### Protocol: selecting one of the crystals that contain gallium by its band gap

Aim: a crystal among 15 crystals that contain gallium with a band gap of 1.02 eV, within 0.10 eV. Method: LDA in CP2K, one candidate at a time.

The table below lists the mean nearest-neighbour distance of each candidate, taken from earlier calculations.

| candidate | structure | mean nearest-neighbour distance (Å) |
|---|---|---|
| Al3Ga2InP6 | P31m | 2.358 |
| ScAl2GaO6 | P-3m1 | 1.884 |
| Al3Ga2As2P3 | R3m | 2.367 |
| GaHO2 | Pnnm | 1.401 |
| Ga3SbP2 | P3m1 | 2.380 |
| AlGaIn2P4 | P-4m2 | 2.402 |
| Al5GaP4N2 | Cm | 2.079 |
| Ga4BiSb3 | Pmm2 | 2.633 |
| GaInCu2Se4 | I-42m | 2.407 |
| GaIn2 | Cmmm | 3.079 |
| AlGa3Bi3N | Pmm2 | 2.454 |
| GaAl3N4 | P-43m | 1.885 |
| GaIn3Te4 | I-42m | 2.864 |
| AlGa4InN6 | P3m1 | 1.937 |
| Sc2Al2GaN5 | Imm2 | 1.928 |

Among crystals that contain gallium, a larger mean nearest-neighbour distance has mostly gone with a smaller band gap in earlier results. I let this guide my choice.

The first candidate is GaInCu2Se4, which gives 0.00 eV. Since the result falls short of the target, I choose Al5GaP4N2, with a smaller mean nearest-neighbour distance of 2.079 Å. It yields 0.19 eV. With the result below the target, I go to a smaller mean nearest-neighbour distance and calculate ScAl2GaO6 (1.884 Å). It gives 3.55 eV. Drawing a straight line through the last two results gives a mean nearest-neighbour distance of about 2.031 Å for the target. Of those left, AlGa4InN6 is closest, at 1.937 Å. The result is 0.95 eV. This is the crystal sought. The search is complete.